At what pressure does RuMo (WC type) arrive at a density of 11.535 g/cm³, give or take 0.010 g/cm³? The search below answers this with r2SCAN calculations in the unnamed plane-wave code. Runs are available at 0, 2.5, 5 and 7.5 GPa and at no other settings.

A first calculation at 0 GPa yields 11.261 g/cm³. So far the result is too low. Physics offers a guide here: pressure raises the density. Following that hint, the next run uses 5 GPa and yields 11.448 g/cm³. Fitting a straight line to the last two points puts the target near 7.3 GPa. At 7.5 GPa, the nearest setting available, the result is 11.538 g/cm³. This is within the tolerance of the target value, so no further runs are needed.